How I picked one of the crystals that contain mercury for its volume per atom

The question is which of 14 crystals that contain mercury has a volume per atom of 17.34 Å³, within 0.90 Å³. I calculated the volume per atom one candidate at a time with PBE+D3(BJ) in Quantum ESPRESSO. I started from the mean atomic mass, which is known for all candidates:

```
candidate           mean atomic mass (u)
HgBiO2 (P6_3/mmc)                 110.39
Cs2HgTe (Heusler)                 148.50
HgTe (P3_221)                     164.09
LiHg (CsCl type)                  103.77
HgBiO2 (P4mm)                     110.39
HgPbF6 (P4/mmm)                    65.22
HgICl (P-4m2)                     120.98
HgPb2I6 (P3m1)                    152.93
HgTe (zinc blende)                164.09
AuHg3S2 (Pmma)                    143.81
CdHgI2Br2 (Pmm2)                  121.10
CdHgBr4 (C2/m)                    105.44
HgF2 (fluorite)                    79.53
HgCdTe2 (P-4m2)                   142.05
```

In earlier results for crystals that contain mercury, the ones with a higher mean atomic mass mostly had a larger volume per atom, which is what I used here.

The first candidate is HgF2, and its volume per atom comes out as 14.74 Å³.

To bring the value up, LiHg is chosen for its higher mean atomic mass (103.77 u). Result: 17.06 Å³.

This is the one, and the search ends here.